At which biaxial strain in the (100) plane does the volume per atom of Mo4Se7S (Cm) reach 19.683 Å³, within 0.040 Å³? We answered this with calculations using PBE+D3(BJ) in VASP. Calculations are available only at 0, +0.8, +1.6 and +2.4 %, so the answer is limited to these settings.

A first calculation at 0 % yields 19.434 Å³. It is known that stretching a crystal usually gives it more volume. As the value so far is too low, the search turned to +1.6 %, where the result was 19.933 Å³. By a linear estimate from the last two results the target lies near +0.80 %, so the next run was at +0.8 %, the closest available, giving 19.683 Å³. This is within the tolerance, which ends the search after three runs.